## Selection from crystals that contain ruthenium by density of states near the Fermi level

This search targets a density of states near the Fermi level of 1.453 states/eV per atom, within 0.020 states/eV per atom, among 10 crystals that contain ruthenium. Each candidate is calculated separately with PBEsol in Quantum ESPRESSO.

Previous calculations provide the following values of mean nearest-neighbour distance for the candidates:

| candidate | structure | mean nearest-neighbour distance (Å) |
|---|---|---|
| Ru3Mo5 | C2/m | 2.589 |
| Ta3NbRu4 | Pmmm | 2.697 |
| Ru4BiP | P4mm | 2.383 |
| Sr2NbRuO6 | C2/m | 2.097 |
| RuW3 | Pm-3n | 2.552 |
| TaCrRu2N4 | P3m1 | 2.056 |
| Ta2VRu3Si3 | Amm2 | 2.471 |
| AgRu | NiAs type | 2.707 |
| AlCuRu2 | I-4m2 | 2.621 |
| Al3NiCuRu | P3m1 | 2.507 |

Guided by earlier results for crystals that contain ruthenium, in which the density of states near the Fermi level is mostly higher where the mean nearest-neighbour distance is larger, the search proceeds accordingly. We start with Ta2VRu3Si3, which gives 0.750 states/eV per atom. Since the value lies below the target, we choose AgRu, a crystal with a larger mean nearest-neighbour distance (2.707 Å). It returns 1.462 states/eV per atom. This is the crystal sought, and the search ends after two runs.